Worked solution: matching the minimum direct gap of Sr2NbAlO6 (P4/mmm) by choice of biaxial strain in the (100) plane

I want the biaxial strain in the (100) plane at which Sr2NbAlO6 (P4/mmm) has a minimum direct gap of 1.404 eV, to within 0.010 eV. To find it, I run r2SCAN calculations in the unnamed code. Only the following settings can be computed: -3, -2, -1 and 0 %.

At 0 % I obtain 1.478 eV. Starting from the extreme setting gave a value that is too high, so I move inward to -1 %. The result is 1.408 eV. This satisfies the tolerance, so no further run is needed.